### Finding the strain along [001] under uniaxial stress that gives WMo3Te8 (Pmm2) a chosen transverse strain

At what strain along [001] under uniaxial stress is the transverse strain of WMo3Te8 (Pmm2) equal to 0.30 %, within 0.05 %? rev-vdW-DF2 calculations in VASP give the answer. The search is limited to -2, -1, +1 and +2 %, as runs at other settings are not possible.

Starting at -2 % gives 0.43 %. The value so far is too high. Since a crystal that is stretched in one direction usually shrinks across it, the next setting is +1 %. It gives -0.22 %. A straight line through the two latest runs points to about -1.4 %. The run at -1 %, closest to it, gives 0.20 %. Between -2 % and -1 % the result crosses 0.30 %, yet neither setting lands within the tolerance. No setting in between is available. The nearest result is 0.20 %, from -1 %. Interpolating linearly gives about -1.4 %.